My aim was a crystal with an elastic constant C13 of 32.36 GPa, within 3.00 GPa, chosen from 9 crystals of space group P4/nmm. I calculated each candidate's elastic constant C13 in turn with LDA in CP2K 2026.2. Before choosing, it helps to look at the mean nearest-neighbour distance of the candidates, which earlier calculations have already supplied. The table below gathers them.

\begin{tabular}{lr}
\hline
candidate & mean nearest-neighbour distance (Å) \\
\hline
ZrSiTe & 2.7609 \\
BiClO & 2.5563 \\
BiBrO & 2.6014 \\
ZrSiS & 2.5689 \\
ZrGeTe & 2.8229 \\
ZnSe & 2.4845 \\
SnO & 2.2075 \\
BiIO & 2.6721 \\
ZrSnTe & 2.9556 \\
\hline
\end{tabular}

Earlier results offer a useful hint for crystals of space group P4/nmm. Those with a larger mean nearest-neighbour distance mostly also have a higher elastic constant C13, so I chose with that in mind.

1. I began with SnO and got 13.73 GPa.
2. The value is too low, so the next candidate has a larger mean nearest-neighbour distance: ZnSe, at 2.4845 Å, giving 17.22 GPa.
3. Falling short of the target, I turned to a crystal with a larger mean nearest-neighbour distance, BiBrO at 2.6014 Å. It gives 32.63 GPa.

This crystal fits the target of 32.36 GPa, and I stopped there after three runs.